This brief records a search for the strain along [0001] under uniaxial stress that brings the minimum direct gap of Sc2GaInO6 (R3) to 4.15 eV, to within 0.01 eV, using r2SCAN as implemented in VASP 6.6.1. The crystal structures had been relaxed beforehand with PBEsol. The runs were restricted to -3, -2, -1 and 0 %, and no other settings can be evaluated.

At −2 %, the initial calculation yields 4.00 eV.

This is too low. As a single run does not show which direction to take, a second run is made at 0 %. It gives 4.15 eV.

This lies within the tolerance, and the search ends here.